**Finding a crystal with a set minimum direct gap among crystals of space group R3 that contain oxygen**

This search covers 16 crystals of space group R3 that contain oxygen. It looks for a minimum direct gap of 1.377 eV, within 0.100 eV. Each run is a WC calculation in FLEUR for a single candidate. Before these calculations, all structures were relaxed with PBEsol. The candidates and their known mean atomic masses are as follows.

```
candidate,mean atomic mass (u)
AlGaIn2O6,42
ScGa2InO6,40
LuAlGa2O6,44
Al2GaInO6,33
MgZnGe2O6,33
CaZn5O6,39
Sc3GaO6,30
ZnCdGe2O6,42
ZnCdSn2O6,51
Li2TaSbO6,41
ScAlO3,24
ScInO3,42
MgCdSn2O6,47
GaIn3O6,51
AlInO3,38
AlGa3O6,33
```

Earlier results for crystals of space group R3 that contain oxygen show a trend. Those with a higher mean atomic mass mostly have a smaller minimum direct gap. This guides the choice of candidates.

The first candidate is AlGa3O6. Its minimum direct gap comes out as 3.470 eV. Too high. The next pick is MgCdSn2O6, whose mean atomic mass is higher, at 47 u. It gives 1.814 eV. The last result is too high. A crystal with a higher mean atomic mass is next. This is ZnCdSn2O6, with a mean atomic mass of 51 u. It gives 1.289 eV. The condition is fulfilled by this crystal. No further candidates are examined.